Sought is the one among 11 crystals of space group I4/mmm whose density equals 12.40 g/cm³ within 0.30 g/cm³. Each candidate is calculated in turn with MACE-MPA-0 using MACE. The mean atomic mass, already known, is listed for each candidate below.

```
candidate,mean atomic mass (u)
Ba4BiSb2AsO12,63.4
Sc2InN3,41.1
ZrTa2C3,81.5
LuPt2Si2,124.3
LaMn2Ge2,78.8
Sn3SeS2,83.2
Sc3In2N5,43.5
InO,65.4
LaPd2Ge2,99.4
Ba3Ru2O7,60.5
Co2Ir2Ru,120.7
```

For crystals of space group I4/mmm, earlier results point to a trend: a higher mean atomic mass mostly comes with a higher density. The choice of candidates follows it.

The search begins with LaPd2Ge2, which gives 8.37 g/cm³.

Since the result is too low, the next candidate has a higher mean atomic mass. LuPt2Si2, with 124.3 u, gives 12.32 g/cm³.

Since the result falls within the tolerance of the target, this crystal is the answer and the search ends.